# The formation energy across crystals of space group P2 that contain silicon: looking for a given value

This section searches 13 crystals of space group P2 that contain silicon for one with a formation energy of -0.55 eV/atom. A deviation of 0.08 eV/atom is allowed. Each candidate is calculated separately with PBE in VASP 6.6.1. The mean atomic mass does not need to be calculated. The table lists it for every candidate.

```
candidate,mean atomic mass (u)
HfSiGeTe6,116.1
HfSiGePbO8,51.2
HfSi2SnO8,40.1
HfSiGeO6,41.7
SiGeO4,27.5
TiSiCO6,20.4
HfSiGeSe6,83.7
Li2ZnSiGeO6,25.1
TaVSi4,57.4
HfSiGeS6,52.4
SiGe2PbO8,42.4
TiNbVSi6,40.0
Li2ZnSi2O6,21.0
```

We use a trend to guide the search. For crystals of space group P2 that contain silicon, earlier results link a higher mean atomic mass to a higher formation energy in most cases.

For the first run, I chose HfSiGeO6. Its calculated formation energy is -2.57 eV/atom.

This result is too low. So the next candidate should have a higher mean atomic mass. I chose HfSiGeSe6, with a mean atomic mass of 83.7 u. It gives -0.36 eV/atom.

This result is too high. So the next candidate should have a lower mean atomic mass. I chose TaVSi4, with a mean atomic mass of 57.4 u. It gives -0.46 eV/atom.

Since the value is too high, the search moves to a lower mean atomic mass. The next candidate is HfSiGeS6, with 52.4 u. It gives -0.54 eV/atom.

The result lies within the tolerance. This crystal is the answer, found after four runs.